**Selecting from crystals that contain cobalt by density**

Which of 10 crystals that contain cobalt has a density of 11.3 g/cm³, within 0.2 g/cm³? The density is calculated for one candidate at a time with PBEsol in the unnamed plane-wave code. The table below gives the known mean atomic mass for every candidate.

| candidate | structure | mean atomic mass (u) |
|---|---|---|
| AlGaCo2 | P4/mmm | 54 |
| MnFe3CoNi3 | Pmm2 | 57 |
| Co3PdSi3Ge | R3 | 55 |
| Co2Cu4Pt | R3m | 81 |
| Co3Pt2Si10 | R-3m | 57 |
| MnCoNiPt | Pmm2 | 92 |
| Zr4CoIr7 | C2/m | 147 |
| Co3Pt4Sn4 | P3m1 | 130 |
| CoCu | WC type | 61 |
| Fe4CoNi3 | R3m | 57 |

Among crystals that contain cobalt, a higher mean atomic mass has in earlier results mostly gone together with a higher density. The search makes use of this tendency.

Co3Pt4Sn4 is calculated first. Its density is 13.5 g/cm³. Since the value exceeds the target, the next candidate has a lower mean atomic mass. This is MnCoNiPt (92 u), which yields 12.4 g/cm³. A linear estimate places the target at a mean atomic mass of about 54 u. The closest remaining choice, AlGaCo2 with 54 u, returns 7.9 g/cm³. Drawing a straight line through the last two points gives a mean atomic mass of approximately 83 u. Among the candidates not yet calculated, Co2Cu4Pt (81 u) is nearest, and it gives 11.3 g/cm³. This crystal therefore meets the requirement, and the search concludes after four runs.